# Selection of a crystal with a prescribed ionisation energy from films with (11-20) faces

Calculations with PBEsol in VASP are used to find, among 13 films with (11-20) faces, one whose ionisation energy equals 5.63 eV within 0.07 eV. One candidate is calculated at a time. Structural relaxation was carried out separately, with r2SCAN, before the properties were computed. The band gap of each candidate is known from earlier calculations and is listed below.

```json
[
  {"candidate": "ScInN2(11-20)", "crystal structure": "P3m1", "film": "3.6 Å", "band gap (eV)": 1.550},
  {"candidate": "MgCdSe2(11-20)", "crystal structure": "R3m", "film": "8.6 Å", "band gap (eV)": 1.945},
  {"candidate": "Si5Sn(11-20)", "crystal structure": "P3m1", "film": "8.0 Å, H-capped", "band gap (eV)": 1.087},
  {"candidate": "MgS2(11-20)", "crystal structure": "R-3m", "film": "21.9 Å", "band gap (eV)": 0.977},
  {"candidate": "Cd3Hg2Se2S3(11-20)", "crystal structure": "R3m", "film": "8.6 Å", "band gap (eV)": 1.099},
  {"candidate": "Ga2SbAs(11-20)", "crystal structure": "P3m1", "film": "10.6 Å", "band gap (eV)": 0.782},
  {"candidate": "Ge2SnTe2Se(11-20)", "crystal structure": "P3m1", "film": "8.4 Å", "band gap (eV)": 0.742},
  {"candidate": "Y2ScAlO6(11-20)", "crystal structure": "P-6m2", "film": "7.1 Å", "band gap (eV)": 3.209},
  {"candidate": "Rb2PtC2(11-20)", "crystal structure": "P-3m1", "film": "8.2 Å", "band gap (eV)": 0.522},
  {"candidate": "SrGaSiH(11-20)", "crystal structure": "P3m1", "film": "8.4 Å", "band gap (eV)": 0.503},
  {"candidate": "Si2GeSn(11-20)", "crystal structure": "P3m1", "film": "8.2 Å, H-capped", "band gap (eV)": 1.278},
  {"candidate": "CdSiSbN(11-20)", "crystal structure": "P3m1", "film": "7.8 Å", "band gap (eV)": 0.990},
  {"candidate": "MgO(11-20)", "crystal structure": "wurtzite", "film": "6.6 Å", "band gap (eV)": 3.077}
]
```

The search draws on a tendency seen in earlier results for films with (11-20) faces, where those with a larger band gap mostly also have a higher ionisation energy. CdSiSbN(11-20) is taken first. Its ionisation energy comes out as 4.86 eV. Too low, so the search moves to a larger band gap. ScInN2(11-20), with 1.550 eV, gives 4.52 eV. ScInN2(11-20) moved the result away from the target, showing that the band gap is not all that matters. Since the result is below target, MgO(11-20) is chosen for its larger band gap of 3.077 eV. It gives 5.64 eV. This crystal is the one that was sought, and the search ends here.